## Biaxial strain in the (0001) plane as a handle on the minimum direct gap of MgSiO3 (R-3)

We look for the biaxial strain in the (0001) plane that gives MgSiO3 (R-3) a minimum direct gap of 10.7 eV, within 0.1 eV, using GLLB-SC calculations in GPAW. Structures were not relaxed with the method used here but earlier, with r2SCAN. Keep in mind that calculations are possible at -3, -1.5, 0, +1.5 and +3 % only.

Starting at 0 %, the result is 10.0 eV.
With the result below the target and only one run done, the direction is unclear. A run at +1.5 % gives 9.5 eV.
From a linear estimate based on the last two runs, the target lies near -2.1 %. The closest setting we can use is -1.5 %, giving 10.4 eV.
Taking a straight line through the last two points, the target falls at about -2.5 %. Running at the nearest setting, -3 %, gives 10.7 eV.
This result lies within the tolerance, and the search ends here.